At which biaxial strain in the (001) plane does the volume per atom of Cu3Se2 (P-42_1m) reach 16.990 Å³, within 0.020 Å³? PBEsol calculations in VASP 6.6.1 answer this. No setting other than 0, +0.75, +1.5 and +2.25 % can be run.

Starting at 0 %, the value is 16.857 Å³. It is known that stretching a crystal usually gives it more volume. The value so far is too low, so the search continues with +0.75 %, which yields 16.951 Å³.

The direction was right, the step too small. At +2.25 %, further along, the value is 17.141 Å³. The target lies between the results at +0.75 % and +2.25 %, so the next run is at +1.5 %. It gives 17.046 Å³. Between +0.75 % and +1.5 % the result crosses 16.990 Å³, yet neither setting falls within tolerance. The nearer of the two is +0.75 %, giving 16.951 Å³. Interpolating linearly between them gives about +1.06 % for the target.

Each run mentioned above appears in the table below, earliest first.

```
strain (%)  volume per atom (Å³)
0                         16.857
0.75                      16.951
2.25                      17.141
1.5                       17.046
```